The aim was to find the pressure that brings the minimum direct gap of AlGaIn4As6 (Cm) to 0.75 eV, within 0.01 eV. The calculations used r2SCAN in VASP. No setting other than 0, 1, 2, 3 and 4 GPa is accessible to the calculations.

We started at 3 GPa and obtained 0.71 eV. The value was too low, but one run cannot show the direction. We therefore ran a second calculation at 2 GPa and obtained 0.63 eV. Since the last step led away from the target, the next run was placed at 4 GPa in the opposite direction. It yielded 0.78 eV. No available setting meets the tolerance. The results for 3 GPa and 4 GPa, two adjacent settings, lie on either side of 0.75 eV. The better of these is 4 GPa, giving 0.78 eV. Interpolating linearly between them, the target would be reached at about 3.6 GPa.